The aim is to find, among 11 crystals that contain germanium, one with a density of states near the Fermi level of 0.69 states/eV per atom, to within 0.01 states/eV per atom. Candidates are calculated one after another with HSEsol, using the unnamed plane-wave code. From previous calculations, the mean nearest-neighbour distances of the candidates are:

```json
[
  {"candidate": "Ti2VSi4Ge2", "structure": "C222", "mean nearest-neighbour distance (Å)": 2.5286},
  {"candidate": "Ti2NbSi4Ge2", "structure": "C222", "mean nearest-neighbour distance (Å)": 2.5468},
  {"candidate": "W6Si2Ge", "structure": "P-62m", "mean nearest-neighbour distance (Å)": 2.5498},
  {"candidate": "PtSiGe", "structure": "half-Heusler", "mean nearest-neighbour distance (Å)": 2.5247},
  {"candidate": "Ti6Si2Ge", "structure": "P-62m", "mean nearest-neighbour distance (Å)": 2.5650},
  {"candidate": "Ti2MoSi4Ge2", "structure": "C222", "mean nearest-neighbour distance (Å)": 2.5255},
  {"candidate": "Cu3Ge", "structure": "P6_3/mmc", "mean nearest-neighbour distance (Å)": 2.5614},
  {"candidate": "NiGe", "structure": "Pnma", "mean nearest-neighbour distance (Å)": 2.3030},
  {"candidate": "Ti2TaSi4Ge2", "structure": "C222", "mean nearest-neighbour distance (Å)": 2.5447},
  {"candidate": "Ta6Si2Ge", "structure": "P-62m", "mean nearest-neighbour distance (Å)": 2.6106},
  {"candidate": "Mo6Si2Ge", "structure": "P-62m", "mean nearest-neighbour distance (Å)": 2.5329}
]
```

To choose among the candidates, we use what earlier results show for crystals that contain germanium: a larger mean nearest-neighbour distance mostly comes with a higher density of states near the Fermi level.

The search begins with Mo6Si2Ge, whose density of states near the Fermi level is 0.38 states/eV per atom.

Since the value lies below the target, we take Ta6Si2Ge, whose mean nearest-neighbour distance is larger at 2.6106 Å. Its result is 0.69 states/eV per atom.

Since this lies within the tolerance, the search ends with this crystal.